For ZrPdTe2S2 (P2/m), the mean nearest-neighbour distance should reach 2.5995 Å, within 0.0004 Å. The task is to find the shear strain between [001] and [010] at which this happens. Each run is an r2SCAN calculation in VASP. Results can be computed for 0, +1.2, +2.4 and +3.6 %, but not for any other setting.

The first run, at 0 %, gives 2.6048 Å.

A value above the target at the end of the range leaves only one direction open. The run with +2.4 % comes next and gives 2.5997 Å.

The target of 2.5995 Å is met within the tolerance. The search took two runs.